Using PBE in Quantum ESPRESSO 7.5, we calculate the estimated Vickers hardness of 10 crystals that contain gallium one at a time until one comes to 5.28 GPa, within 0.10 GPa. We already have the formation energy for each candidate from previous calculations:

| candidate | formation energy (eV/atom) |
|---|---|
| Al2GaInSb4 (P-4m2) | -0.147 |
| Ga3InP4 (P-43m) | -0.363 |
| AlGa2SbAs2 (I-4m2) | -0.304 |
| Ga3AlN4 (P3m1) | -0.685 |
| Al3GaP4 (P-43m) | -0.583 |
| AlGaInSb3 (P3m1) | -0.124 |
| GaIn3P4 (P-43m) | -0.266 |
| GaInP2 (P3m1) | -0.290 |
| GaIn2Sb3 (P3m1) | -0.116 |
| AlGa2As2P (Imm2) | -0.428 |

Among crystals that contain gallium, a higher formation energy has mostly gone together with a lower estimated Vickers hardness in earlier results, and we use this to choose.

1. We start with Ga3InP4, whose estimated Vickers hardness comes out as 6.64 GPa.
2. That is too high, so next we take a crystal with a higher formation energy: GaInP2, whose formation energy is -0.290 eV/atom. It gives 5.71 GPa.
3. A linear estimate based on the last two results suggests a formation energy of about -0.256 eV/atom. We therefore calculate GaIn3P4, whose formation energy of -0.266 eV/atom is the nearest remaining, and find 5.22 GPa.

The search is therefore over: this crystal meets the requirement.